The task is to pick out, among 11 arsenic-doped crystals that contain sulfur, one with a substitution energy of 1.3 eV, within 0.1 eV. Each candidate is calculated in turn with SevenNet-l3i5 in SevenNet. Each candidate's change in volume per atom has been calculated before, and those values are collected below.

```
candidate    crystal structure                      defect  change in volume (%)
Mg3Pb4Se4S3                R3m  As-doped, cell of 42 atoms                  0.07
NaAlTeS                   Pmm2  As-doped, cell of 32 atoms                 -2.49
Cd2SeS                      Cm  As-doped, cell of 24 atoms                  1.49
Pb3SeS2                 I4/mmm  As-doped, cell of 30 atoms                  0.22
Zn3CdTeS3                 P3m1  As-doped, cell of 32 atoms                 -1.90
Mg4Se3S                     Pm  As-doped, cell of 32 atoms                  0.99
Pb4Se3S                 P4/mmm  As-doped, cell of 32 atoms                 -0.59
Sn4TeSe2S5                  Cm  As-doped, cell of 24 atoms                 -0.98
Cu2PS4                   I-42m  As-doped, cell of 56 atoms                  0.52
ZnS                   wurtzite  As-doped, cell of 36 atoms                  0.91
In5AgSe4S4               P-42m  As-doped, cell of 28 atoms                 -1.06
```

Among arsenic-doped crystals that contain sulfur, the change in volume per atom and the substitution energy tend to rise together in earlier results, so a larger change in volume per atom points to a higher substitution energy. This helps decide where to look. First in line is As-doped Zn3CdTeS3, with a calculated substitution energy of 0.7 eV. The value lies below the target. A larger change in volume per atom is needed, and As-doped Pb4Se3S, with -0.59 %, gives 1.1 eV. Drawing a straight line through the two latest results suggests a change in volume per atom of roughly 0.06 %. The nearest remaining candidate is As-doped Mg3Pb4Se4S3, at 0.07 %, which yields 1.3 eV. The result sits close enough to the target to settle the matter, and the search ends with this crystal after three runs.